Finding the biaxial strain in the (110) plane at which HfRu (CsCl type) reaches a chosen maximum zone-centre phonon frequency without LO shift

Using the unnamed code and PBEsol, we look for the biaxial strain in the (110) plane at which the calculated maximum zone-centre phonon frequency without LO shift of HfRu (CsCl type) equals 200 cm⁻¹, allowing a deviation of 1 cm⁻¹. Only -3, -2, -1 and 0 % are available as settings for the runs, and any answer must be chosen from among them.

We begin with a run at 0 %, which gives 171 cm⁻¹. Run one took an extreme setting and fell short. Settings on one side are all that is left. Trying −1 % gives 180 cm⁻¹.

The linear estimate based on the last two runs is about −3.2 %. Since −3 % is the nearest setting we have, we run there and find 200 cm⁻¹. Since the value now falls within the tolerance, no further runs are needed, and the search finishes after three runs.